Using PBE in VASP, the pressure was adjusted from run to run to bring the mean nearest-neighbour distance of CaSnB2O6 (R-3) to 1.540 Å, within 0.002 Å. The available settings are limited to 0, 4, 8, 12 and 16 GPa.

The search begins at 0 GPa, which yields 1.559 Å.

The current value is too high, and pressure usually brings the atoms closer together. The search therefore continued with 8 GPa, which produced 1.541 Å. The result falls within the tolerance, which completes the search.